# Matching a wanted effective hole mass among crystals that contain zinc

Which of 13 crystals that contain zinc has an effective hole mass of 0.371 mₑ, within 0.020 mₑ? To answer this, the candidates are calculated one at a time with TASK in GPAW. The geometry of each crystal was relaxed beforehand, using r2SCAN.

The table below lists the band gap of each candidate. These values come from earlier calculations.

```
candidate            band gap (eV)
ZnCdSn2As4 (I-4)              0.56
ZnP2 (P2_1/c)                 1.34
ZnCd4Se2S3 (Imm2)             2.18
Zn2GeSnO6 (R3)                2.89
Zn2CdTeSe2 (P3m1)             1.13
Zn4TeSe2S (Cm)                2.48
Mg7Zn2CdSe4S6 (P1)            4.03
ZnPbSe2 (Pmn2_1)              2.31
Mg2ZnCd2Se2S3 (Cm)            3.22
Ca2ZnP2 (I4/mmm)              1.22
Mg3Zn2Cd5Se4S6 (P1)           2.92
ZnCdSeS (P3m1)                2.29
Mg2Zn2SeS3 (Pmm2)             3.97
```

Among crystals that contain zinc, the band gap and the effective hole mass mostly rise together. So a larger band gap points to a larger effective hole mass. This guides the next choice.

The search begins with ZnCdSeS, which gives 0.489 mₑ. The result is too high. The next candidate is ZnCd4Se2S3, with a smaller band gap of 2.18 eV. It gives 0.474 mₑ. This lies above the target. A crystal with a smaller band gap is tried next: ZnP2, at 1.34 eV. The result is 0.375 mₑ. This crystal fits. Three runs were made in all.